The Debye temperature of NbC (rock salt) is to be brought to 787.5 K, within 1.0 K, by adjusting the pressure. Each setting is calculated with PBEsol using VASP. Calculations are available only at the following settings: 0, 2, 4 and 6 GPa.

The first setting tried is 0 GPa, and the value there is 784.8 K. The search proceeds to 4 GPa and obtains 796.0 K. This follows from the first run, made at the edge of the range, having returned too low a value, which left only one side to explore. Since the target falls between the values at 0 GPa and 4 GPa, 2 GPa is tried next. It gives 790.5 K. Here the search finishes with no setting inside the tolerance. The results for 0 GPa and 2 GPa, which sit next to each other among the available settings, bracket the target of 787.5 K. The nearest result is that of 0 GPa, 784.8 K, and a linear estimate puts the target at about 0.9 GPa.